# Tuning the mean nearest-neighbour distance of LiNbO2 (P6_3/mmc) through the biaxial strain in the (0001) plane

To find the biaxial strain in the (0001) plane at which LiNbO2 (P6_3/mmc) attains a mean nearest-neighbour distance of 2.102 Å, within 0.002 Å, we performed a series of PBEsol calculations with VASP 6.6.1. Since runs are possible only at -1.5, -0.75, 0, +0.75 and +1.5 %, the answer is restricted to these values.

We began at -1.5 %, where the calculation yields 2.093 Å. It is known that stretching a crystal usually moves its atoms apart. As the current result was too low, this pointed to -0.75 % as the next setting, and the run there gave 2.101 Å. This is close enough to the target of 2.102 Å to fall within the tolerance, which ended the search.